Value of shear strain between [100] and [010] giving a required minimum direct gap for BaSrZr2O6 (Amm2)

Which shear strain between [100] and [010] gives BaSrZr2O6 (Amm2) a minimum direct gap of 3.34 eV, within 0.01 eV? This is determined with PBEsol in VASP 6.6.1. The settings open to calculation are 0, +1.12, +2.25 and +3.38 %, and no others.

First run at 0 %: 3.47 eV. Because the first run, at the end of the range, already came out too high, the search moves to the remaining side and continues with +2.25 %: 3.39 eV. By a straight line through the last two runs, the target lies near +3.7 %. At +3.38 %, the nearest available setting, the result is 3.34 eV. This is within the tolerance. The search is complete after three runs.